## Mean nearest-neighbour distance of ZrHf3O8 (P-42m) as a function of biaxial strain in the (001) plane

Aim: to find the biaxial strain in the (001) plane at which the mean nearest-neighbour distance of ZrHf3O8 (P-42m) reaches 2.0901 Å, within 0.0010 Å. Method: PBE calculations in Quantum ESPRESSO. The available settings are limited to 0, +0.8, +1.6 and +2.4 %, and each run uses one of these.

First setting: 0 %. Result: 2.0741 Å.

The current result is too low. It is known that stretching a crystal usually moves its atoms apart, so the search moves to +1.6 %, where the value is 2.0900 Å.

This is within the tolerance, and the search ends.